From a pool of 11 crystals of space group C2, one candidate at a time is calculated with PBE in the unnamed code, with the goal of finding a band gap of 1.243 eV to within 0.100 eV. For each candidate, the mean nearest-neighbour distance is already available from earlier calculations and is reported below.

| candidate | mean nearest-neighbour distance (Å) |
|---|---|
| KCrP2S7 | 2.208 |
| Nb2S5 | 2.296 |
| TiSi2O6 | 1.653 |
| Si3Ge | 2.370 |
| Ge4Se7S | 2.366 |
| Ga2AsP | 2.417 |
| In2AsP | 2.612 |
| Si2SnO6 | 1.668 |
| TiTaSi3Ge | 2.574 |
| Al2AsP | 2.414 |
| HfSi4Ge2SnO16 | 1.672 |

The choice of candidates is guided by the observation, from earlier results for crystals of space group C2, that a larger mean nearest-neighbour distance tends to coincide with a smaller band gap. The search starts with Ga2AsP, yielding 0.823 eV. As this falls short of the target, a crystal with a smaller mean nearest-neighbour distance is chosen next: Nb2S5, with 2.296 Å, which gives 0.628 eV. Nb2S5 does not follow the expected trend, as its result lies further from the target. Evidently the mean nearest-neighbour distance is not decisive on its own, and further candidates are calculated. With the value too low, a smaller mean nearest-neighbour distance is sought, and KCrP2S7 (2.208 Å) is selected. It returns 1.194 eV. As this matches the target within the tolerance, the crystal sought has been found and the search terminates.